Here's the question. We have 11 crystals of space group I4/mmm that contain nitrogen. Which one has a density of states near the Fermi level of 0.46 states/eV per atom, within 0.01 states/eV per atom? We calculate the density of states near the Fermi level with PBEsol in Quantum ESPRESSO, one candidate at a time.

We already know the mean nearest-neighbour distance of each candidate from earlier calculations. Here they are.

| candidate | mean nearest-neighbour distance (Å) |
|---|---|
| MgN2 | 1.5503 |
| Zr3Ti2N5 | 2.1733 |
| Hf2Nb2VN5 | 2.1174 |
| Ti2NbN3 | 2.0921 |
| CaN2 | 1.6101 |
| Ti3CN2 | 2.1056 |
| Hf3Ti2N5 | 2.1706 |
| YSc2N3 | 2.2103 |
| SrN2 | 1.6607 |
| Zr4NbN5 | 2.2379 |
| Zr3Hf2N5 | 2.2497 |

Here is a useful trend. Among crystals of space group I4/mmm that contain nitrogen, when the mean nearest-neighbour distance is larger, the density of states near the Fermi level is mostly lower. Earlier results show this. We follow it. We start with Zr3Hf2N5. Its density of states near the Fermi level comes out at 0.32 states/eV per atom. Below target. Next is Ti2NbN3, whose mean nearest-neighbour distance is smaller, at 2.0921 Å. We get 0.42 states/eV per atom. The value is too low, so we move to a smaller mean nearest-neighbour distance. We take SrN2 (1.6607 Å) and get 0.49 states/eV per atom. So the search ends without a match. From what we have seen, and from the rule we used, the right crystal would have its mean nearest-neighbour distance between 1.6607 Å and 2.0921 Å. No remaining candidate has that. The closest was SrN2, with 0.49 states/eV per atom.